Which of 11 films that contain magnesium has an ionisation energy of 6.093 eV, within 0.070 eV? We calculate the ionisation energy for one candidate at a time. Each run uses PBE in CP2K 2026.2. The crystal structures were relaxed beforehand with LDA. The table below lists the band gap of each candidate from earlier calculations.

| candidate | crystal structure | film | band gap (eV) |
|---|---|---|---|
| Mg2SeS(11-20) | R3m | 6.1 Å | 2.83 |
| MgGeO3(11-20) | R-3 | 7.4 Å | 2.77 |
| MgZn2O3(11-20) | P3m1 | 8.0 Å | 1.76 |
| MgSnO3(0001) | R-3 | 9.3 Å | 3.26 |
| MgTi2O5(001) | Cmcm | 14.8 Å | 2.28 |
| Mg4SiGe(101) | P4/mmm | 7.2 Å | 0.64 |
| MgSnSeS(11-20) | R3m | 5.9 Å | 1.71 |
| MgSnTeS(11-20) | R3m | 14.2 Å | 0.97 |
| MgCd3O4(110) | – | 14 Å, Mg at the surface | 0.47 |
| MgSiO3(10-11) | R-3 | 3.9 Å | 2.93 |
| MgZnO2(010) | Cm | 8.1 Å | 2.14 |

We know something about films that contain magnesium from earlier results. Their band gap and ionisation energy mostly rise together. So a candidate with a larger band gap likely has a higher ionisation energy.

The first candidate is MgCd3O4(110). Its ionisation energy comes out as 5.080 eV. The result is below the target. The next candidate should have a larger band gap. We take MgSnSeS(11-20), whose band gap is 1.71 eV. It gives 4.998 eV. The result for MgSnSeS(11-20) moved away from the target. This goes against the rule of thumb. So the band gap is not all that counts. We continue the search. We are below the target. Next is MgGeO3(11-20), with a larger band gap of 2.77 eV. Its result is 6.963 eV. Draw a straight line through the last two points. It meets the target at a band gap of about 2.30 eV. We take MgTi2O5(001), with 2.28 eV, which gives 6.096 eV. The result is close enough to the target. This crystal is the answer.